## Finding the biaxial strain in the (001) plane that gives AlGa2Sb2As (Imm2) a chosen volume per atom

The question is which biaxial strain in the (001) plane gives AlGa2Sb2As (Imm2) a volume per atom of 26.41 Å³, with a tolerance of 0.05 Å³. Runs with MS2 in VASP settle it. The calculations cover only the settings -3, -2, -1 and 0 %.

A first calculation at −1 % returns 26.25 Å³.

So far the value is too low. Given that stretching a crystal usually gives it more volume, the search turns to 0 %, where the calculation yields 26.52 Å³. No available setting meets the target of 26.41 Å³. It lies between the results for the neighbouring settings −1 % and 0 %, but both miss the tolerance. The search reports 0 % as the closest, with 26.52 Å³, and a linear interpolation places the target at about −0.4 %.